This search looks for the pressure that brings the lattice parameter a of Ti2TaAl6 (C222) to 4.91 Å within 0.01 Å. All runs use PBEsol in GPAW. The available settings were limited to 0, 5, 10 and 20 GPa.

With the setting at 20 GPa, the first result is 4.70 Å.

It is known that pressure usually shortens the lattice parameters. With the current value too low, this points to 10 GPa, and the result there is 4.83 Å.

Drawing a straight line through the last two results puts the target at about 3.8 GPa. Of the available settings, 5 GPa is nearest, and it gives 4.91 Å.

Here the target of 4.91 Å is met within the tolerance, after three runs in total.